Here the goal is a mean nearest-neighbour distance of 2.5325 Å for Mg2AsCl (P3m1), to within 0.0010 Å, by adjusting the biaxial strain in the (0001) plane. I did the calculations with MACE-MPA-0+D3(BJ) in MACE. Keep in mind that I can only compute at -2.4, -1.2, 0, +1.2 and +2.4 %.

My first run was at -1.2 %, which gives 2.5263 Å.

The current value is too low. I went to +1.2 % because stretching a crystal usually moves its atoms apart, and that run returned 2.5373 Å.

The straight line through the last two results hits the target around +0.2 %. The closest setting is 0 %, and that gives 2.5318 Å.

That falls inside the tolerance, and the search took three runs in total.